Tuning the band gap of ZnBe5Cd3Hg3S12 (P31m) by biaxial strain in the (0001) plane

I need the biaxial strain in the (0001) plane at which ZnBe5Cd3Hg3S12 (P31m) has a band gap of 0.33 eV, with a tolerance of 0.04 eV. To find it I ran LDA calculations in GPAW at several settings. The crystal structures were relaxed beforehand with r2SCAN. For this check, calculations are possible at -4.5, -3, -1.5 and 0 % only, and I cannot add intermediate settings.

The first run, at -4.5 %, gives 0.26 eV. I began at one end of the available settings. The value was too low, so the only settings left to try were on one side, and I continued with -3 %. It gave 0.44 eV. No setting meets the target. The target of 0.33 eV lies between the results for -4.5 % and -3 %, which are neighbours, but neither is within tolerance. The closest is -4.5 % with 0.26 eV. A straight line between the two results reaches 0.33 eV at about -3.9 %.